The target was a density of 5.460 g/cm³, within 0.010 g/cm³, for SiGe5N8 (I-4), to be reached by choosing the biaxial strain in the (001) plane. The calculations were done with MACE-MPA-0+D3(BJ) in MACE. Only -3, -1.5, 0, +1.5 and +3 % were available as settings for the runs.

The first calculation was done at 0 % and gave 5.321 g/cm³. The value so far was too low. Since stretching a crystal usually lowers its density, the next run used -1.5 %, which gave 5.390 g/cm³.

From the last two runs, a linear estimate placed the target near -3.0 %. The closest setting that could be used was -3 %, where the value was 5.459 g/cm³. The result matched the target of 5.460 g/cm³ within the tolerance, and no further runs were made.